Using GPAW 26.7.0 with PBE, we search for the pressure at which the density of GaCo2Sn (P4/mmm) equals 9.331 g/cm³ to within 0.030 g/cm³. Calculations can be run only at the settings 0, 3, 6 and 9 GPa.

We begin at 0 GPa, which gives 9.150 g/cm³. The result is too low. Physics helps with the next choice here: pressure raises the density. Following this, we move to 6 GPa, which gives 9.507 g/cm³. If we draw a straight line through the last two results, it meets the target near 3.0 GPa. We therefore run at 3 GPa, the closest available setting, and obtain 9.336 g/cm³. This value is close enough to the target, so the search is finished.